We look for the pressure that brings the lattice parameter c of ReMoTe4 (P-6m2) to 13.566 Å, with a tolerance of 0.060 Å, using rev-vdW-DF2 calculations in VASP 6.6.1. The runs are restricted to 0, 2, 4, 6 and 8 GPa, and no other settings can be used.

A first run at 8 GPa yields 13.120 Å.

The value so far is too low. Since pressure usually shortens the lattice parameters, the next setting should be 4 GPa, which gives 13.287 Å.

That moved the value the right way, though not far enough. Going further, to 2 GPa, gives 13.420 Å.

A linear estimate from the last two runs puts the target at about −0.2 GPa. The nearest setting we can use is 0 GPa, giving 13.707 Å.

No available setting meets the target. The results for the neighbouring settings 0 GPa and 2 GPa bracket 13.566 Å, yet both lie outside the tolerance. The best we can do is 0 GPa, which gives 13.707 Å, and linear interpolation puts the target at roughly 1.0 GPa.